This section describes a search for the strain along [11-20] under uniaxial stress that brings the band gap of Al8Sb4AsP3 (R3m) to 0.81 eV, with a tolerance of 0.01 eV. All runs use HSE06@PBE in GPAW 26.7.0. These calculations were performed on structures that had already been relaxed at the PBEsol level. Runs are restricted to the settings 0, +1, +2 and +3 %.

The first run is made at 0 % and gives 1.03 eV. With the first run made at a limit of the range and its value too high, settings on only one side are left for consideration. +2 % is selected next. The result is 0.89 eV. The last two runs are joined by a straight line, which meets the target at roughly +3.1 %. A run at +3 %, the nearest available setting, yields 0.81 eV. The search therefore ends, the target of 0.81 eV having been reached within the tolerance after three runs.